Search over the share of S replaced by Se for a target lattice parameter a in BiSCl (Pnma)

Objective: the share of S replaced by Se at which BiSCl (Pnma) has a lattice parameter a of 7.748 Å, to within 0.030 Å. Method: r2SCAN+D3(BJ) as implemented in VASP. Calculations are available only at the following settings: 0, 25, 50, 75 and 100 %.

The first run, at 75 %, gives 7.212 Å. The value falls short of the target, and the direction of change is not yet known. A run at 25 % gives 7.729 Å. As this is within tolerance of the target value, no further runs are needed.